# A density of states near the Fermi level to order: choosing from crystals that contain hafnium

Among 14 crystals that contain hafnium, I looked for a density of states near the Fermi level of 0.180 states/eV per atom to within 0.020 states/eV per atom, calculating one candidate at a time with PBE in GPAW.

For each candidate, the volume per atom is known from earlier calculations. Here are the values.

| candidate | structure | volume per atom (Å³) |
|---|---|---|
| Hf2WC3 | I4/mmm | 11.79 |
| HfNbC2 | R-3m | 11.86 |
| ZrHf2Ti2N5 | Cm | 11.07 |
| Hf3TaC4 | Pm-3m | 12.21 |
| Hf2NbCN2 | Imm2 | 11.70 |
| HfNiGe2 | Pmc2_1 | 16.56 |
| ScHf5 | P-62m | 22.70 |
| HfWCN | R3m | 11.23 |
| ZrHfNbN3 | Imm2 | 11.52 |
| ZrHfH4 | C2/m | 8.94 |
| HfTa3As2C2 | P3m1 | 14.88 |
| Hf3CoPd2Ge3 | Amm2 | 16.55 |
| HfNiSi2 | Pmn2_1 | 14.29 |
| Hf2NbN3 | P-3m1 | 11.43 |

Among crystals that contain hafnium, earlier results suggest that a larger volume per atom mostly goes with a higher density of states near the Fermi level. That gave me a way to choose.

The first candidate is ScHf5, and its density of states near the Fermi level comes out as 0.686 states/eV per atom. The result is above the target, so I picked Hf3TaC4, whose volume per atom is smaller at 12.21 Å³. It gives 0.179 states/eV per atom. That value is what I was looking for, so the search ends with this crystal.